# Adjusting strain along [100] under uniaxial stress to reach a target uniaxial stress in RuB4 (Pnnm)

For RuB4 (Pnnm), the strain along [100] under uniaxial stress is varied until the uniaxial stress comes to −4.43 GPa within 0.50 GPa, with each run calculated by PET-OMAD-S in UPET. The available settings are -2.4, -1.2, +1.2 and +2.4 %, and runs at settings in between are not possible.

The first run, at +2.4 %, gives 4.89 GPa. Our value at this stage is too high, and more stretching needs more tensile stress. The next setting is therefore +1.2 %, with a result of 2.94 GPa.

Next, −2.4 % is chosen as the setting nearest to −3.3 %, where a straight line through the last two runs meets the target. It gives −5.93 GPa. The results at −2.4 % and +1.2 % lie on either side of the target. A run at −1.2 %, between them, gives −3.31 GPa. At this point the search stops with no setting inside the tolerance. For the neighbours −2.4 % and −1.2 % the results enclose −4.43 GPa, and the nearer one is −1.2 %, with −3.31 GPa. Drawing a straight line between the two results gives about −1.7 % for the target.